Search among crystals that contain gallium for a given minimum direct gap

We seek, among 11 crystals that contain gallium, one whose minimum direct gap is 1.9 eV within 0.1 eV, calculating the minimum direct gap of one candidate at a time with MS2 in VASP. Earlier calculations give the following values of mean nearest-neighbour distance for the candidates.

<table>
<tr><th>candidate</th><th>mean nearest-neighbour distance (Å)</th></tr>
<tr><td>Al3Ga2Sb4As (Imm2)</td><td>2.61</td></tr>
<tr><td>Ga3SbAsP (Cm)</td><td>2.42</td></tr>
<tr><td>GaSb (zinc blende)</td><td>2.65</td></tr>
<tr><td>GaN (NiAs type)</td><td>2.12</td></tr>
<tr><td>GaInN2 (R3m)</td><td>1.99</td></tr>
<tr><td>Y2GaInO6 (P-6m2)</td><td>2.06</td></tr>
<tr><td>K2GaBO4 (F-43m)</td><td>1.93</td></tr>
<tr><td>GaN (zinc blende)</td><td>1.93</td></tr>
<tr><td>GaP (zinc blende)</td><td>2.36</td></tr>
<tr><td>GaAs (zinc blende)</td><td>2.44</td></tr>
<tr><td>InGaZnO4 (R3m)</td><td>1.98</td></tr>
</table>

Earlier results for crystals that contain gallium show that those with a larger mean nearest-neighbour distance mostly have a smaller minimum direct gap. This guides the choice among the candidates.

For GaAs, the first candidate, the minimum direct gap is 1.0 eV. The result falls short of the target. Next: GaN (NiAs type), whose mean nearest-neighbour distance is smaller (2.12 Å). Result: 1.8 eV. This meets the target of 1.9 eV, so the search ends with this crystal.